Calculations with CHGNet 0.3.0, performed in the chgnet package, are used to determine the biaxial strain in the (001) plane at which VW (Cmmm) attains a volume per atom of 14.594 Å³, within 0.020 Å³. Results may be obtained at -4.5, -3, -1.5 and 0 %, but not at intermediate or other settings.

Starting at 0 %, the calculation gives 14.915 Å³. At this stage the result was too high. It is known that stretching a crystal usually gives it more volume. Accordingly, the search moved to -3 %, where the calculated value was 14.605 Å³. This satisfies the tolerance. In total the search comprised two runs.